In this section, the biaxial strain in the (010) plane was sought at which the phonon-limited resistivity at 300 K of PtMo (Pmma) reached 21.46 μΩ cm to within 0.07 μΩ cm. The runs were made with PBEsol in the unnamed code. Only the settings 0, +0.75, +1.5 and +2.25 % were open to calculation.

The value obtained in the first run, at 0 %, was 20.98 μΩ cm. The opening run sat at the limit of the available settings and fell short of the target. With every remaining setting lying on one side, +1.5 % followed and gave 21.49 μΩ cm. This result met the target of 21.46 μΩ cm within the tolerance, which ended the search after two runs.